Finding the share of Ba replaced by Pb that gives BaCuTe2 (P4/nmm) a wanted density

We want to find the share of Ba replaced by Pb at which the density of BaCuTe2 (P4/nmm) reaches 6.28 g/cm³, within 0.06 g/cm³. To answer this, we run calculations with r2SCAN in the unnamed code. Our runs are limited to the settings 0, 25, 50, 75 and 100 %.

At 25 %, our first run yields 6.41 g/cm³.

The value lies above the target. Since a single run does not tell us the direction, we try 50 % next and obtain 6.72 g/cm³.

We are moving away from the target, so the next run uses 0 %, on the other side, and gives 6.09 g/cm³.

The target of 6.28 g/cm³ lies between the results for 0 % and 25 %, two neighbouring settings, but neither result falls within the tolerance. The closest is 25 %, with 6.41 g/cm³. A straight line between the two results reaches the target at about 15 %.